## Adjusting the strain along a shortest lattice vector under uniaxial stress to set the minimum direct gap of Bi2Te3 (single layer)

For Bi2Te3 (single layer), we searched for the strain along a shortest lattice vector under uniaxial stress yielding a minimum direct gap of 1.15 eV within 0.01 eV, with each run calculated at the PW91 level in FLEUR. Structural relaxation preceded these calculations and was done with PBEsol. Runs can be carried out only at 0, +1, +2 and +3 %, with no intermediate settings.

The first run, at 0 %, gives 1.28 eV.

With the first run placed at one end of the range of settings and its result too high, all remaining candidates lie on a single side. Among them, +1 % comes next, and it gives 1.22 eV.

From a straight line through the last two points, the target should lie at roughly +2.2 %. The run at +2 %, the nearest setting available, yields 1.15 eV.

This value is within the tolerance, so the search ends after three runs.